At which pressure does the volume per atom of HfVSi4 (Amm2) reach 13.26 Å³, within 0.08 Å³? SevenNet-0 calculations in SevenNet answer this. The available settings are 0, 5, 10 and 20 GPa, and no others.

A first calculation at 0 GPa yields 14.76 Å³. So far the result is too high, and pressure lowers the volume per atom. The search therefore moves to 10 GPa and obtains 13.86 Å³. From a straight line through the last two points, the target lies at about 16.7 GPa. At 20 GPa, the nearest available setting, the run gives 13.21 Å³. Done: 20 GPa gives 13.21 Å³, within the tolerance.

The following table gives every run described above, listed in the order of execution.

| pressure (GPa) | volume per atom (Å³) |
|---|---|
| 0 | 14.76 |
| 10 | 13.86 |
| 20 | 13.21 |